### Finding the biaxial strain in the (001) plane that gives Mg3ZnO4 (Pm-3m) a chosen volume per atom

For Mg3ZnO4 (Pm-3m), we search for the biaxial strain in the (001) plane that gives a volume per atom of 9.281 Å³ within 0.020 Å³. The calculations use PET-MAD-S 1.6 in UPET. Only the settings -3, -2, -1 and 0 % are open to calculation.

We start at 0 % and obtain 9.389 Å³. So far the result is too high, and stretching a crystal usually gives it more volume. The search therefore continues with -2 % and obtains 9.148 Å³. The last two runs, joined by a straight line, point to about -0.9 %. At -1 %, the nearest available setting, the result is 9.267 Å³. The value falls within the tolerance, and the search concludes here.